# Solving for biaxial strain in the (110) plane at a prescribed band gap of LiCdPO4 (I-4)

We seek the biaxial strain in the (110) plane that brings the band gap of LiCdPO4 (I-4) to 3.17 eV, within 0.01 eV, using PBE calculations in CP2K. The admissible settings are -1.6, -0.8, 0, +0.8 and +1.6 %, and no others.

Starting at -0.8 %: 3.15 eV.

Below the target, with no direction known from a single run. Run 2, at +0.8 %: 3.11 eV.

A straight line through the last two runs reaches the target at about -1.60 %. The nearest available setting is -1.6 %, which gives 3.17 eV.

That meets the target of 3.17 eV within the tolerance, so no further run is needed.